Which of 12 crystals of space group Pmm2 that contain germanium has a mean nearest-neighbour distance of 2.555 Å within 0.030 Å? To answer this, candidates were calculated one after another using PET-OMAD-S as implemented in UPET 0.3.1. For all candidates, the mean atomic mass is available beforehand, as listed below.

\begin{tabular}{lr}
\hline
candidate & mean atomic mass (u) \\
\hline
ZrTi2VSi2Ge2 & 54.9 \\
GeSn2C & 80.5 \\
Si5GeC2 & 29.6 \\
Au6GeSn & 171.6 \\
HfNbSiGe & 93.0 \\
GeSn2C5 & 46.3 \\
Ti3NbSi2Ge2 & 54.7 \\
Zn3Ag3Ge2 & 83.1 \\
NbWSiGe & 94.4 \\
Si7Ge & 33.7 \\
GeSn6C5 & 70.4 \\
Si3GeSnC3 & 39.0 \\
\hline
\end{tabular}

Earlier results for crystals of space group Pmm2 that contain germanium show that those with a higher mean atomic mass mostly have a larger mean nearest-neighbour distance, and this trend was used to guide the choice of candidates.

1. We began with Si7Ge, obtaining a mean nearest-neighbour distance of 2.356 Å.
2. This is too low, so a crystal with a higher mean atomic mass was chosen next: ZrTi2VSi2Ge2, with a mean atomic mass of 54.9 u. It gives 2.562 Å.

The search thus ends with this crystal, whose value agrees with the target of 2.555 Å within the tolerance.